Goal: a density of 3.4 g/cm³, within 0.3 g/cm³, among 11 crystals of space group P2_1/m. The density comes from PBEsol calculations in the unnamed code, one candidate at a time. The following table gives the known mean atomic mass for every candidate.

| candidate | mean atomic mass (u) |
|---|---|
| Bi | 209 |
| Pt | 195 |
| Ga | 70 |
| Ti2O3 | 29 |
| GdHO2 | 48 |
| ZrSe3 | 82 |
| RbOH | 34 |
| RbGeBr3 | 80 |
| ZrO3 | 35 |
| V2O5 | 26 |
| TaSe3 | 104 |

For crystals of space group P2_1/m, those whose mean atomic mass is higher have mostly had a density that is higher as well, according to earlier results. That guides which candidate comes next.

The first candidate is ZrSe3, and its density comes out as 5.8 g/cm³. Too high, so I pick ZrO3, whose mean atomic mass is lower at 35 u. Its result is 4.8 g/cm³. Since the value is too high, a lower mean atomic mass is needed. V2O5 has 26 u and gives 3.5 g/cm³. The search is complete after three runs, since this crystal is the one that was looked for.